## The density of AlGa2InAs4 (P-4m2) as a function of strain along [100] under uniaxial stress, with a search for a target value

The question is which strain along [100] under uniaxial stress brings the density of AlGa2InAs4 (P-4m2) to 5.019 g/cm³ within 0.005 g/cm³. I calculate this with PBEsol in the unnamed code. Only the settings -3.6, -2.4, -1.2 and 0 % can be calculated here.

Starting at -2.4 %, I get 5.086 g/cm³. Because stretching a crystal usually lowers its density and the current value is too high, the next setting to try is 0 %. It gives 5.022 g/cm³. This falls within the tolerance, so I ended the search.